To find which of 13 crystals that contain lithium had a shear modulus of 10.10 GPa (tolerance 2.00 GPa), I calculated the shear modulus candidate by candidate using VASP 6.6.1 with PBE.

Earlier calculations had given the volume per atom for every candidate, listed below.

```
candidate          volume per atom (Å³)
Li2CdSiTe4 (I-4)                  31.72
LiIn2Ir (Heusler)                 17.46
KLi2PS4 (I-42m)                   21.90
Li6MnCl8 (Fm-3m)                  18.53
Li2NbPO6 (R3)                      9.85
Li2Zn2AsP (P-4m2)                 16.77
Li3Zn (Fm-3m)                     16.43
LiMgPd2 (Heusler)                 14.84
LiCdPO4 (I-4)                     13.77
LiF (rock salt)                    8.36
BaLi2Se2 (I4/mmm)                 23.28
Na2LiSbI6 (P4/m)                  39.91
Li2TaSbO6 (P4/m)                  11.54
```

For crystals that contain lithium, a larger volume per atom had mostly gone with a lower shear modulus in earlier results. I chose candidates with that in mind.

I started with Li2NbPO6, which gave 42.90 GPa.

That was too high, so I took a crystal with a larger volume per atom next: KLi2PS4, with a volume per atom of 21.90 Å³. It gave 16.09 GPa.

From a linear estimate based on the last two results, the target corresponded to a volume per atom of roughly 24.59 Å³. The closest remaining candidate was BaLi2Se2, at 23.28 Å³, which gave 21.48 GPa.

The step to BaLi2Se2 led away from the target, against expectation, so the volume per atom did not tell the whole story. The search continued. Since the value was too high, I went for Li2CdSiTe4, with a larger volume per atom of 31.72 Å³. It came out at 10.92 GPa.

The result was within the tolerance, so the search among the crystals ended here after four runs.